# A target defect formation energy among carbon vacancies

The task is to find, among 9 carbon vacancies, a crystal whose defect formation energy is 1.63 eV to within 0.03 eV. I run PBE calculations in Quantum ESPRESSO for one candidate after another. For each candidate, the outward shift of the neighbours is known from earlier calculations and is given here.

\begin{tabular}{lrrr}
\hline
candidate & crystal structure & defect & mean outward shift of neighbours (Å) \\
\hline
Si5GeC4 & Imm2 & C vacancy (site 2 of 2), cell of 29 atoms & -0.06 \\
HfSiC2 & P3m1 & C vacancy (next to 1 Hf and 3 Si), cell of 31 atoms & 0.03 \\
ZrC & rock salt & C vacancy, cell of 31 atoms & 0.08 \\
Si3Pb2C5 & C2 & C vacancy (site 2 of 3), cell of 29 atoms & 0.20 \\
TaC & P6\_3/mmc & C vacancy, cell of 31 atoms & -0.01 \\
Ti4C3N & R-3m & C vacancy (site 2 of 2), cell of 31 atoms & 0.08 \\
ZrHfC2 & R-3m & C vacancy, cell of 27 atoms & 0.09 \\
Zr3CN & R3c & C vacancy, cell of 29 atoms & 0.05 \\
TiMoC2 & R-3m & C vacancy, cell of 27 atoms & 0.12 \\
\hline
\end{tabular}

For carbon vacancies, earlier results suggest that the defect formation energy is mostly lower where the outward shift of the neighbours is larger. I let this guide the search.

The first candidate is the C vacancy in TiMoC2. Its defect formation energy comes out as -0.35 eV. To bring the value up, I go to a crystal with a smaller outward shift of the neighbours: the C vacancy in Si5GeC4 (-0.06 Å). It gives 3.23 eV. A straight line through the last two results puts the target at an outward shift of the neighbours of about 0.02 Å. Of the crystals left, the C vacancy in HfSiC2 comes nearest, with 0.03 Å, and it gives 1.77 eV. If I draw a straight line through the last two results, the target falls at an outward shift of the neighbours of about 0.04 Å. The closest remaining candidate is the C vacancy in Zr3CN, at 0.05 Å, and it yields 1.61 eV. That matches the target of 1.63 eV, and I stop after four runs.